### Which biaxial strain in the (100) plane gives CaCeZr2O7 (Imma) the right volume per atom

At which biaxial strain in the (100) plane does CaCeZr2O7 (Imma) reach a volume per atom of 14.1 Å³, within 0.1 Å³? We answer that by running MACE-MPA-0 calculations in MACE. We can only run it at -1.5, 0, +1.5 and +3 %, so those are the settings to pick from.

Starting at 0 %, we get 13.9 Å³.

We know that stretching a crystal usually gives it more volume. With the current value too low, the sensible next step is +1.5 %, and that gives 14.2 Å³.

That lands inside the tolerance around the target of 14.1 Å³, so we stop.

Interpolated between the runs, the setting for exactly 14.1 Å³ would be around +1.00 %.